Search among crystals of three elements for a target formation energy

A search was made among 12 crystals of three elements for a formation energy of −2.7113 eV/atom, within 0.0900 eV/atom, with each candidate calculated in turn using r2SCAN+D3(BJ) in the unnamed code. Previously calculated values of the mean nearest-neighbour distance for the candidates were as follows.

```
candidate  structure  mean nearest-neighbour distance (Å)
TaSeS            R3m                               2.5073
BiSb3Te6          Pm                               3.0130
Ti6NO2         P-31m                               2.0612
HfMo3N4       I4/mmm                               2.1599
BiSbTe3         C2/m                               2.9053
HfWO5           I4mm                               1.8596
ZnSnO2        P2_1/m                               2.0266
YSc4N5          C2/m                               2.2223
BSbO4       I4_1/amd                               1.5705
Ga2InN3       Cmc2_1                               1.9773
YGa3O6            R3                               1.9580
MgHgTe2        I-42d                               2.7909
```

The choice of candidates was guided by earlier results for crystals of three elements, in which the formation energy was mostly higher where the mean nearest-neighbour distance was larger.

The first calculation, for MgHgTe2, yielded −0.5908 eV/atom. Being too high, the result led to the choice of HfWO5, a crystal with a smaller mean nearest-neighbour distance of 1.8596 Å, which yielded −2.7237 eV/atom. With this result the search was complete, as the crystal met the target.